In this section I try to find which of 12 crystals that contain oxygen has a volume per atom of 12.05 Å³ to within 0.20 Å³, calculating the volume per atom of one candidate after another with PBEsol in VASP 6.6.1. The following table gives the mean atomic mass of each candidate, which was known before the search.

| candidate | structure | mean atomic mass (u) |
|---|---|---|
| BaHfAs2O8 | P-3m1 | 49 |
| Gd2CuO4 | I4/mmm | 63 |
| Li3Mg2AgC4O12 | P1 | 19 |
| KCeRu2O6 | P4/mmm | 48 |
| YScGa2O6 | P2_1/c | 37 |
| La2S2O | Pnma | 72 |
| Ta2FeBiO8 | Cm | 63 |
| WSO6 | Cmmm | 39 |
| Sr2MgWO6 | P4/mbm | 48 |
| Sc2AlInO6 | R3 | 33 |
| ScTi2AuO6 | Pmm2 | 43 |
| TiSi3O8 | Pmmm | 22 |

Since earlier results for crystals that contain oxygen show that a higher mean atomic mass generally comes with a larger volume per atom, this was used as a guide in the search. Starting with La2S2O, the volume per atom comes out as 22.23 Å³. As this is too high, a crystal with a lower mean atomic mass was needed, so TiSi3O8 (mean atomic mass of 22 u) came next and gave 8.53 Å³. This is too low, so the next candidate should have a higher mean atomic mass: WSO6, with a mean atomic mass of 39 u, which gives 11.94 Å³. This meets the target of 12.05 Å³ within the tolerance, so the search ends with this crystal after three runs.